The question here is at which biaxial strain in the (001) plane the density of states near the Fermi level of TiTa2Nb2Ru5 (P4/mmm) reaches 1.28 states/eV per atom, within 0.02 states/eV per atom. We answer it with PBE calculations in VASP 6.6.1. The available settings are limited to -1.5, 0, +1.5 and +3 %.

The first run, at 0 %, gives 0.92 states/eV per atom. Since the value is too low and one run shows no direction, we add a run at +3 %. It comes out at 1.27 states/eV per atom. That is within the tolerance, so the search ends here.